## The thickness of a film with (110) faces at which InAgSe2 (I-42d) attains a given ionisation energy

The task is to find the thickness of a film with (110) faces that brings the ionisation energy of InAgSe2 (I-42d) to 5.653 eV, within 0.003 eV, with PBE calculations in CP2K 2026.2. The geometries come from an earlier relaxation with r2SCAN. Runs could be performed at 6.4, 8.6, 10.7 and 12.9 Å and at no other settings.

The first run, at 6.4 Å, gives 5.673 eV. The value from the first run, made at an extreme setting, exceeds the target. With the search thus confined to one side, 10.7 Å follows and gives 5.644 eV.

Since the target falls between the results at 6.4 Å and 10.7 Å, the next run is at 8.6 Å, which gives 5.652 eV. The result meets the target of 5.653 eV within the tolerance, so the search stops here.